Dependence of the mean nearest-neighbour distance of WSiGe (I4mm) on thickness of a film with (100) faces

At which thickness of a film with (100) faces does the mean nearest-neighbour distance of WSiGe (I4mm) come to 2.5121 Å, within 0.0040 Å? The question is addressed by calculations with PBEsol, carried out in the unnamed code. Because the runs were restricted to 4.9, 6.5, 8.1 and 9.8 Å, intermediate settings are not considered here.

At 6.5 Å, the initial calculation yields 2.5741 Å. Because the value exceeds the target and one run gives no direction, the next calculation is made at 8.1 Å, with the result 2.5770 Å. Reversing direction after the wrong step, the next run is made at 4.9 Å and yields 2.5104 Å. That value is acceptable, and the search is complete.

The runs described above are listed below in the order in which they were carried out.

```
thickness (Å)  mean nearest-neighbour distance (Å)
6.5                                         2.5741
8.1                                         2.5770
4.9                                         2.5104
```